For GeC (P6_3mc), the birefringence depends on strain along [0001] under uniaxial stress. Which value gives -0.0659, within 0.0060? PBEsol calculations in Quantum ESPRESSO 7.5 decide. Only a limited set of settings is available. It consists of -4.5, -3, -1.5 and 0 %.

Run one is at -3 %. It yields -0.0359. Above target. To learn which way to move, a second run is made at -4.5 %. It gives -0.0691. This is within the tolerance. The search ends. Interpolating between the runs, the value would be exactly -0.0659 near -4.36 %.